## Target electron affinity in sheets that contain chlorine

This search looks for an electron affinity of 5.1 eV, within 0.1 eV, among 10 sheets that contain chlorine. Each candidate is calculated in turn, using LDA in GPAW 26.7.0. The crystal structures were relaxed with rev-vdW-DF2 before these calculations. Earlier calculations provide the band gap for all candidates, as listed here.

```
candidate                  form  band gap (eV)
PbHClO             single layer          3.214
GeSnPCl            single layer          1.146
CrCl3              single layer          1.551
Ag2ReCl6               2 layers          0.393
MgCl2                  3 layers          5.377
MnGeCl6                2 layers          0.523
PbCl2      parallel, Cl over Cl          2.827
CoIrCl6            single layer          0.968
MnCl2                  2 layers          1.210
NiCl2                  4 layers          0.606
```

Among sheets that contain chlorine, a larger band gap mostly goes with a smaller electron affinity. Earlier results show this, and the search uses it.

The search begins with MgCl2, which gives 2.9 eV. The result is below the target. Next is PbCl2, whose band gap is smaller, at 2.827 eV. It gives 4.4 eV. A straight line through the last two results puts the target at a band gap of about 1.637 eV. Among those left, CrCl3 comes nearest (1.551 eV). It gives 5.1 eV. This is the one that was looked for. The search stops after three runs.